Using HSE06@PBE in GPAW, we searched for the biaxial strain in its plane at which the minimum direct gap of GaSb3Te2Se4 (single layer) came to 1.00 eV, within 0.01 eV. Before these calculations, all structures had been relaxed with PBE. We were able to run the calculations at -0.5, 0, +0.5 and +1 % and at no other settings.

At 0 %, the first calculation gave 0.95 eV.

The value was below the target. Since one run could not show the direction, a second run was made at +1 %, which gave 0.86 eV.

A linear estimate from the last two runs put the target at about −0.56 %. The closest setting available was −0.5 %, and the run there gave 1.00 eV.

This met the target of 1.00 eV within the tolerance, so the search was complete.